# Target minimum direct gap among crystals of four elements

The search covers 9 crystals of four elements and looks for a minimum direct gap of 1.94 eV within 0.07 eV. Each candidate is calculated in turn with HSE06 in VASP 6.6.1. Geometries were relaxed with r2SCAN in a preceding step.

Known mean atomic mass for all candidates:

```
candidate,structure,mean atomic mass (u)
InCdSbS,R3m,95.26
AlGa4In3N8,Pm,47.65
SrHfAl2O6,R32,41.61
YSc2GaN4,Pmmm,38.07
BeAl2SiP4,I-42m,26.87
AlInSbAs,P3m1,84.62
Zn5CdSe2S4,P3m1,60.46
Y6ScBN8,P2/m,43.83
Na2Cu2TeSe,P4mm,63.27
```

Earlier results for crystals of four elements indicate that those with a higher mean atomic mass mostly have a smaller minimum direct gap, and the search uses this.

SrHfAl2O6 comes first and gives 5.30 eV. This is too high, so the next candidate has a higher mean atomic mass: InCdSbS, with 95.26 u. It gives 0.27 eV. A straight line through the last two results puts the target at a mean atomic mass of about 77.45 u. Of the remaining candidates, AlInSbAs comes nearest (84.62 u) and gives 0.65 eV. Linear estimate: mean atomic mass of about 48.50 u. Nearest remaining candidate: AlGa4In3N8 (47.65 u), giving 1.93 eV. With this crystal the target 1.94 eV is met, and the search ends after four runs.